## Searching crystals of space group R-3m for a target maximum zone-centre phonon frequency without LO shift

Question: which of 11 crystals of space group R-3m has a maximum zone-centre phonon frequency without LO shift of 710.89 cm⁻¹, within 20.00 cm⁻¹? The maximum zone-centre phonon frequency without LO shift is calculated one candidate at a time with PBEsol in the unnamed code.

Known volumes per atom of the candidates, from earlier calculations:

```
candidate,volume per atom (Å³)
Ga4C3,12.251
WB3,9.069
HfTiC2,11.078
Ta6Al7,15.893
Ti2SiC,12.734
CaZnO2,11.453
Ca3Ta2O8,14.298
InCd2N,18.244
Sc2AlInN4,10.803
K4BrCl3,31.549
Sc2PSe,18.907
```

For crystals of space group R-3m, earlier results link volume per atom and maximum zone-centre phonon frequency without LO shift: where the volume per atom is larger, the maximum zone-centre phonon frequency without LO shift is mostly lower. This sets the order of the search.

First candidate: Sc2PSe, maximum zone-centre phonon frequency without LO shift 349.36 cm⁻¹.

To bring the value up, WB3 is chosen for its smaller volume per atom (9.069 Å³). Result: 980.32 cm⁻¹.

A straight line through the last two results puts the target at a volume per atom of about 13.270 Å³. Nearest remaining: Ti2SiC (12.734 Å³), which gives 652.28 cm⁻¹.

A linear estimate puts the target at a volume per atom of about 12.079 Å³. Ga4C3 comes nearest with 12.251 Å³ and yields 672.56 cm⁻¹.

Too low, so a crystal with a smaller volume per atom is next: HfTiC2 (volume per atom 11.078 Å³). It gives 705.91 cm⁻¹.

This crystal meets the target within the tolerance. The search stops here.